Matching a set minimum direct gap among crystals that contain carbon

The task is to find, among 9 crystals that contain carbon, one whose minimum direct gap is 4.306 eV within 0.100 eV. Calculations use LAK in VASP 6.6.1, one crystal at a time. Structures were relaxed beforehand with r2SCAN.

The mean atomic mass of each candidate is already known:

```
candidate         mean atomic mass (u)
SiC (P3m1)                       20.05
CaH2CClO3 (C2/m)                 17.19
SnC (P6_3mc)                     65.36
ScAlCO (R-3m)                    24.99
HfSi3C4 (P3m1)                   38.85
Si2GeC (I-42d)                   35.20
SiCO4 (P-6m2)                    17.35
SnH5CI3N2 (Amm2)                 45.37
GeP2H5CI3 (Amm2)                 44.36
```

The choice is guided by earlier results for crystals that contain carbon: where the mean atomic mass is higher, the minimum direct gap is mostly smaller.

The search starts with HfSi3C4, which gives 1.818 eV. The result falls short, so the search moves to a lower mean atomic mass: CaH2CClO3 (17.19 u) yields 4.279 eV. This is the crystal the search was for, and no further candidate is checked.